### Finding a crystal with a specified maximum zone-centre phonon frequency without LO shift among crystals of space group Pmm2

The question is which of 10 crystals of space group Pmm2 has a maximum zone-centre phonon frequency without LO shift of 319 cm⁻¹, within 20 cm⁻¹. The maximum zone-centre phonon frequency without LO shift is calculated for one candidate at a time with MACE-MPA-0 in MACE. Values of volume per atom known from earlier calculations are listed below for each candidate:

```
candidate	volume per atom (Å³)
GdScO3	14.652
In2Cd3Pt3	18.880
AlGaSbP	24.826
TiNbN2	10.369
FeNi2Pt	12.527
Na2ZnGeO4	10.986
Zr4Hf3Si	21.494
Hf2TiNbSi8	15.359
AgIrW2	15.592
MnFe2Ni7Pd2	12.127
```

The choice was guided by a trend seen in earlier results for crystals of space group Pmm2: a larger volume per atom mostly comes with a lower maximum zone-centre phonon frequency without LO shift.

1. A first calculation for In2Cd3Pt3 yields 174 cm⁻¹.
2. To bring the result up, GdScO3 was tried, having a smaller volume per atom of 14.652 Å³. It gives 566 cm⁻¹.
3. A linear estimate from the last two results places the target near a volume per atom of 17.316 Å³. The closest remaining candidate is AgIrW2, at 15.592 Å³, which gives 181 cm⁻¹.
4. From a straight line through the two most recent results, a volume per atom of about 15.255 Å³ is expected to meet the target. Hf2TiNbSi8, with 15.359 Å³, is nearest among those left and yields 440 cm⁻¹.

No crystal meeting the criterion was identified in four runs. The required volume per atom is estimated to lie between 15.359 Å³ and 15.592 Å³, judging from the results obtained and the rule followed in the search. None of the candidates not yet computed has a value in that range. The best result was recorded for Hf2TiNbSi8: 440 cm⁻¹.